# Which pressure gives BaTe (rock salt) the wanted volume per atom

The volume per atom of BaTe (rock salt) was to be brought to 40.7 Å³, within 0.1 Å³, by choosing the pressure. Each run used PBEsol in SIESTA. Runs were possible only at 0, 0.5, 1 and 2 GPa.

The search started at 0 GPa, which gave 41.8 Å³.

It is known that pressure lowers the volume per atom. Because the current value was too high, 1 GPa was chosen next. It gave 40.7 Å³. As this lay within the tolerance, the search stopped here, having used two runs.